Goal: find, among 8 crystals of two elements, one with a minimum direct gap of 7.508 eV (±0.100 eV). Each candidate is calculated in turn with r2SCAN in Quantum ESPRESSO. Geometries come from an earlier relaxation with HSE06+D3. The mean atomic mass is already known for each candidate:

| candidate | mean atomic mass (u) |
|---|---|
| PtS2 (CdI2 type) | 86 |
| CO2 (rutile) | 15 |
| SO2 (Aea2) | 21 |
| HfS2 (CdI2 type) | 81 |
| WS2 (P6_3/mmc) | 83 |
| TiS3 (P2_1/m) | 36 |
| HgI (I4/mmm) | 164 |
| SiS2 (CdI2 type) | 31 |

Among crystals of two elements, those with a higher mean atomic mass have mostly had a smaller minimum direct gap in earlier results. That guides which candidate to try. I started with PtS2. Its minimum direct gap comes out as 1.164 eV. As the value fell short of the target, CO2, whose mean atomic mass is lower at 15 u, was calculated next and gave 7.529 eV. This crystal fits, so the search stops.